Which thickness of a film with (100) faces gives YB4 (P4/mbm) a surface energy of 2.837 J/m², to within 0.030 J/m²? LDA runs in VASP settle this. Runs are possible only at the following settings: 3.5, 7, 10.5 and 14 Å.

A first run at 14 Å yields 2.908 J/m². An extreme setting was tried first, and its value is too high. The search therefore moves to the remaining side, starting with 10.5 Å, which yields 2.892 J/m².

Right direction, too short a step. Going further, to 7 Å, gives 2.825 J/m². The target 2.837 J/m² is met within the tolerance, and the search ends.